MgHfSi2O7 (C2): setting the mean nearest-neighbour distance with the strain along [010] under uniaxial stress

The question here is at which strain along [010] under uniaxial stress the mean nearest-neighbour distance of MgHfSi2O7 (C2) reaches 1.7228 Å, within 0.0005 Å. We answer it with PBE calculations in VASP 6.6.1. The available settings are limited to -3, -1.5, 0, +1.5 and +3 %.

The first calculation is done at 0 %. It comes out at 1.7168 Å. Our current value is too low, and stretching a crystal usually moves its atoms apart. The search therefore moves to +1.5 %, which gives 1.7196 Å. A linear estimate from the last two runs points to about +3.2 %. The nearest setting we can use is +3 %, and it gives 1.7227 Å. That is within the tolerance, so the search ends here.

All the runs from this section are collected in the following table, in the order in which they were done.

```
strain (%)  mean nearest-neighbour distance (Å)
0                                        1.7168
1.5                                      1.7196
3                                        1.7227
```